This section looks for the biaxial strain in the (001) plane that brings the mean nearest-neighbour distance of LaAlO3 (cubic perovskite) to 2.0344 Å within 0.0020 Å. Each run is a PET-MAD-S 1.6 calculation in UPET 0.3.1. Calculations are limited to this set: -2.25, -1.5, -0.75 and 0 %.

The first run, at 0 %, gives 2.0446 Å. It helps to remember that stretching a crystal usually moves its atoms apart. Our value is too high, so -1.5 % is the next setting on the right side, and it gives 2.0237 Å. From the last two runs, a linear estimate puts the target at roughly -0.73 %. We run at -0.75 %, as close as we can get, and obtain 2.0341 Å. This is within the tolerance of the target, so the search stops here.